Here, 8 crystals that contain tin are candidates for a minimum direct gap of 2.2 eV, with a tolerance of 0.1 eV. Their minimum direct gaps are calculated singly with RPBE, run in GPAW 26.7.0, until one fits. The geometries were not optimised in these calculations but taken from an earlier relaxation with PBE+D3(BJ). Each candidate's mean atomic mass is known from the outset and appears in the table below.

| candidate | structure | mean atomic mass (u) |
|---|---|---|
| ZrSn2S6 | P-3m1 | 58 |
| HfSn2S6 | P-3m1 | 68 |
| SnCl4 | C2/c | 52 |
| ZrSnSe3S | P3m1 | 80 |
| PtSn2S6 | P-3m1 | 69 |
| HfSnS4 | P-3m1 | 71 |
| HfSnSe3S | P3m1 | 94 |
| SnSe2 | CdI2 type | 92 |

The choice of candidates is guided by a trend seen in earlier results for crystals that contain tin, in which a higher mean atomic mass is mostly accompanied by a smaller minimum direct gap.

The search starts with PtSn2S6, which gives 1.5 eV. The result falls short of the target, and the search turns to a lower mean atomic mass. The choice is SnCl4, at 52 u, which yields 2.3 eV. The result identifies this crystal as the one sought, which concludes the search.